# Searching crystals with the wurtzite structure for a crystal with a given shear modulus

One candidate at a time, WC calculations in GPAW give the shear modulus of 11 crystals with the wurtzite structure, until one reaches 11.4 GPa within 1.0 GPa.

The table below collects the mean nearest-neighbour distance of all candidates, as obtained in earlier calculations.

```
candidate  mean nearest-neighbour distance (Å)
AlP                                       2.37
HgTe                                      2.82
BeTe                                      2.43
MgTe                                      2.79
InP                                       2.54
BP                                        1.95
CdSe                                      2.63
GaAs                                      2.46
CdTe                                      2.80
AlAs                                      2.46
ZnTe                                      2.62
```

Earlier results for crystals with the wurtzite structure show that those with a larger mean nearest-neighbour distance mostly have a lower shear modulus. The search uses this to choose the next candidate. The first run, for AlP, yields a shear modulus of 44.1 GPa. To lower the result, the search moves to a larger mean nearest-neighbour distance, choosing InP (2.54 Å). Its result is 32.0 GPa. With the value too high, CdSe follows, with a larger mean nearest-neighbour distance of 2.63 Å. It yields 14.9 GPa. The result lies above the target. Next is MgTe, whose mean nearest-neighbour distance of 2.79 Å is larger, and the calculation gives 10.9 GPa. This crystal is the one that was looked for, and the search ends after four runs.